Problem: find the biaxial strain in the (001) plane at which the Young's modulus of BeSO4 (I-4) reaches 71.64 GPa within 0.50 GPa. The Young's modulus is calculated with PBEsol in Quantum ESPRESSO 7.5. Only the settings -2.4, -1.2, 0, +1.2 and +2.4 % can be computed.

Run 1: at 0 %, result 73.90 GPa.
Too high. With one point the direction is undetermined, so the next run is at −1.2 %: 76.57 GPa.
From the last two runs a linear estimate gives about +1.0 %, so the next run is at +1.2 %, the nearest setting to it. It returns 71.72 GPa.
With this result the target of 71.64 GPa is reached within the tolerance, and the search stops.